We want the share of Sn replaced by Ge at which Si7Sn (Cm) has a volume per atom of 22.04 Å³, within 0.07 Å³. To find it, runs are made with PET-OMat-S in UPET. The choice of settings is limited to 0, 33.3, 66.7 and 100 %, and no further values can be calculated.

The search starts at 100 %. The result there is 20.77 Å³. With the first run already at an end of the range and its value too low, there was just one direction left to go. Moving that way to 66.7 % gave 21.19 Å³. The last step went the right way but not far enough, so the next run is at 33.3 %, further on. It gives 21.63 Å³. From the last two runs, a linear estimate places the target near 2 %. The run at 0 %, the nearest available, yields 22.08 Å³. That is close enough to the target to count, and the search ends here.